For Ge2As2Te4S (R3m), which biaxial strain in the (0001) plane brings the minimum direct gap to 0.51 eV, within 0.01 eV? Each trial is a rev-vdW-DF2 calculation in VASP. The available settings are -1, 0, +1 and +2 %. There are no runs at any other setting.

We start at 0 %. That gives 0.49 eV. +1 % next, since the result is too low and a single run shows no direction. It gives 0.44 eV.

That took us further off. On the other side, at -1 %, the result is 0.54 eV. -1 % and 0 % are neighbouring settings, and the target of 0.51 eV lies between their results. Neither result is within the tolerance, so no setting qualifies. The closest is 0 %, at 0.49 eV. A straight line between the two results reaches 0.51 eV at about -0.4 %.